This entry tracks a search for the share of Ge replaced by Sn that brings the lattice parameter b of SiGe (Pm) to 4.0547 Å, within 0.0100 Å, using PET-OMAD-S calculations in UPET. Bear in mind that we can only look at 0, 25, 50, 75 and 100 %, since those are the settings for which runs can be done here.

A first calculation at 75 % yields 4.1452 Å. Too high so far, and one point is not enough to choose a direction. The second run, at 100 %, gives 4.2003 Å. A straight line through the last two runs reaches the target at about 34 %. The nearest available setting is 25 %, which gives 3.9924 Å. From the last two runs, a linear estimate places the target at about 47 %. At 50 %, the closest available setting, the result is 4.0617 Å. That is close enough to the target of 4.0547 Å, and the search ends.